A target band gap of 0.57 eV, with a tolerance of 0.01 eV, is set for CuSbS2 (Pnma). The required strain along [001] under uniaxial stress is located by calculations with PBEsol in VASP. Runs are restricted to -1, -0.5, 0, +0.5 and +1 %.

The initial calculation is performed at 0 % and yields 0.62 eV.

A second run at +1 % is needed, because the first value is too high and one run gives no direction. It yields 0.66 eV.

A linear estimate from the last two runs places the target at about -1.25 %. The run is made at -1 %, the nearest available setting, and gives 0.57 eV.

With this, 0.57 eV is reached within the tolerance, and no further setting is tried.

All runs are reported below in the sequence in which they were performed.

| strain (%) | band gap (eV) |
|---|---|
| 0 | 0.62 |
| 1 | 0.66 |
| -1 | 0.57 |